### Choosing the number of layers that gives WS2 (P6_3/mmc) a target ionisation energy

Using GPAW 26.7.0 and HSE06@PBE, we search for the number of layers at which WS2 (P6_3/mmc) reaches an ionisation energy of 5.37 eV within 0.02 eV. Structural relaxation was not part of these runs: it had been done before with rev-vdW-DF2. Calculations are available only at the following settings: 1, 2, 3 and 4 layers.

A first calculation at 2 layers returns 5.56 eV. The value is too high, but one result does not show the direction. A second run at 1 layer gives 5.88 eV. Wrong direction, then. A run at 3 layers, on the opposite side, gives 5.42 eV. The direction was right, the distance too short. Going on to 4 layers yields 5.36 eV. With this result inside the tolerance, the search ends after four runs.